The aim is to find the strain along [010] under uniaxial stress at which the transverse strain of NaCO2 (P2_1/c) reaches 0.406 %, within 0.040 %. Calculations with PET-OMAD-S in UPET 0.3.1 answer this. Each calculation must use one of the settings -1, -0.5, +0.5 and +1 %. Settings outside this list are not available.

At +1 %, the result is -0.376 %.

The value obtained so far was too low. It is known that a crystal that is stretched in one direction usually shrinks across it. The next run therefore used +0.5 %, on the side this points to. It gave -0.183 %.

Drawing a straight line through the last two points places the target near -1.03 %. At -1 %, the nearest setting, the result is 0.432 %.

The result meets the target of 0.406 % within the tolerance. No further run is needed, and the search ends after three runs.